Screening crystals that contain tellurium by mean nearest-neighbour distance

Among 13 crystals that contain tellurium, the target is a mean nearest-neighbour distance of 2.9740 Å to within 0.0200 Å. Calculations use MACE-MPA-0+D3(BJ) in MACE 0.3.16 and treat one candidate at a time.

Known values of mean atomic mass for all candidates:

| candidate | structure | mean atomic mass (u) |
|---|---|---|
| Al2CdTe4 | spinel | 96.7 |
| HgZnTe2 | R3m | 130.3 |
| InTe | C2/m | 121.2 |
| HgTe | zinc blende | 164.1 |
| Zn3Hg3Te5O | P3m1 | 121.0 |
| Ba4Te3Se | Pm-3m | 126.4 |
| Al4TeSeS2 | P3m1 | 47.3 |
| Ga9In3TeSe2S9 | P31m | 64.4 |
| Cd7HgTe2S6 | P3m1 | 89.7 |
| Sb2Te2S | R3m | 106.2 |
| GeSnSb4Te8 | Cm | 121.4 |
| InSbTeSe2 | R3m | 104.4 |
| BiSb3Te5S | R3m | 124.4 |

Earlier results show a trend for crystals that contain tellurium. Those whose mean atomic mass is higher mostly have a larger mean nearest-neighbour distance, and this guides the selection.

First, Ba4Te3Se is calculated. Its mean nearest-neighbour distance is 3.4497 Å.

To bring the value down, Ga9In3TeSe2S9 is chosen for its lower mean atomic mass of 64.4 u. It yields 2.4359 Å.

Joining the last two results by a straight line gives a mean atomic mass of roughly 97.3 u. Among those left, Al2CdTe4 is nearest at 96.7 u. It yields 2.7907 Å.

A straight line through the last two results puts the target at a mean atomic mass of about 113.4 u. Of the remaining crystals, Sb2Te2S comes nearest (106.2 u) and gives 2.9043 Å.

The result falls short of the target. Moving to a higher mean atomic mass, we take Zn3Hg3Te5O (121.0 u), which gives 2.5830 Å.

Against expectation, Zn3Hg3Te5O moves the result away from the target. The mean atomic mass is therefore not the only factor, and further candidates follow. To bring the value up, BiSb3Te5S is chosen for its higher mean atomic mass of 124.4 u. It yields 2.9888 Å.

With this result the crystal in question is found, after six runs.